The task is to find a crystal with a Young's modulus of 86.2 GPa, within 1.0 GPa. There are 12 crystals of space group P-4m2 that contain sulfur to choose from. We calculate them one by one with PET-MAD-S 1.6 in UPET 0.3.1. The table shows the mean nearest-neighbour distance for each candidate. These values come from earlier calculations.

```
candidate	mean nearest-neighbour distance (Å)
Hg4Te3S	2.756
MgHgS2	2.484
Zn6Te5S	2.581
Mg4Te3S	2.682
Cd2SeS	2.580
Hg6Te5S	2.787
Hg2SeS	2.607
Cd6Te5S	2.773
CuInS2	2.357
CdZnS2	2.397
BeHgS2	2.254
Cd4TeSeS2	2.610
```

Earlier results hold a useful hint for crystals of space group P-4m2 that contain sulfur. Those with a larger mean nearest-neighbour distance tend to have a lower Young's modulus. So the mean nearest-neighbour distance guides the search.

The search begins with MgHgS2, which gives 45.3 GPa. Too low. We need a smaller mean nearest-neighbour distance, so we take BeHgS2 (2.254 Å). It gives 86.2 GPa. So this is the crystal we were looking for.